We look for an elastic constant C44 of 5.1 GPa, within 0.9 GPa, among 11 crystals that contain tin. Each candidate is calculated in turn with rev-vdW-DF2 in VASP 6.6.1.

The volume per atom of each candidate is known from earlier calculations:

| candidate | structure | volume per atom (Å³) |
|---|---|---|
| SnSe2 | CdI2 type | 26.3 |
| SnPbO2 | P4mm | 19.0 |
| WSnSe4 | P-6m2 | 23.1 |
| SnPbBr4 | R-3m | 34.7 |
| GeSnO2 | P4mm | 16.0 |
| AlSnPS | P3m1 | 24.4 |
| HfSnSe2S2 | P-3m1 | 23.9 |
| HgSnS2 | R3m | 26.2 |
| HfSnS4 | P3m1 | 22.7 |
| SnO | P4/nmm | 17.9 |
| LiPd2Sn | Heusler | 15.7 |

Earlier results for crystals that contain tin show that those with a larger volume per atom mostly have a lower elastic constant C44. This guides the choice of the next candidate. We start with SnO. Its elastic constant C44 comes out as 27.4 GPa. That is above the target, so the next candidate has a larger volume per atom: HgSnS2, at 26.2 Å³. It gives 4.6 GPa. After two runs, HgSnS2 meets the target of 5.1 GPa with 4.6 GPa.